Calculations with r2SCAN, run in GPAW, are used to locate the share of Ga replaced by Al at which the formation energy of Ga3In2SbAs4 (Cm) comes to -0.4288 eV/atom, with a tolerance of 0.0040 eV/atom. Calculations are available at 0, 33.3, 66.7 and 100 % and at no other settings.

A first calculation is made at 33.3 % and returns -0.4052 eV/atom.

With only one value, and that one above the target, the direction of the next step is not yet known. A run at 0 % is therefore added, giving -0.3755 eV/atom.

A linear estimate from the last two results puts the target near 60 %. The closest setting that can be used is 66.7 %, where the result is -0.4265 eV/atom.

That is close enough to the target of -0.4288 eV/atom, so no further run is needed.